**Screening crystals that contain hafnium for minimum direct gap**

Problem: find one of 11 crystals that contain hafnium with a minimum direct gap of 1.0 eV, allowing 0.1 eV. Calculations use PBEsol in the unnamed plane-wave code, one candidate at a time.

For each candidate, the formation energy from earlier calculations is:

| candidate | formation energy (eV/atom) |
|---|---|
| Zr2HfO6 (P-3m1) | -3.481 |
| HfMnIrGe (F-43m) | -0.450 |
| SrHfO3 (I4/mcm) | -3.418 |
| ZrHfO4 (P-4m2) | -3.509 |
| SrHf2PbO6 (P4/mmm) | -2.958 |
| MgHfTa2O8 (P2) | -3.081 |
| HfSe2 (Pca2_1) | -1.171 |
| ZrHfGe2O8 (Cm) | -2.548 |
| HfS2 (Pca2_1) | -1.509 |
| HfSiC2 (P6_3mc) | -0.049 |
| BaSrHfTiO6 (Pmm2) | -3.314 |

The choice is guided by a trend seen in earlier results for crystals that contain hafnium: a higher formation energy mostly comes with a smaller minimum direct gap.

A first calculation, for SrHf2PbO6, yields a minimum direct gap of 3.2 eV.

The value exceeds the target, so the choice moves to a higher formation energy. HfSe2 (-1.171 eV/atom) gives 1.0 eV.

The result meets the target of 1.0 eV, so this is the crystal that was looked for.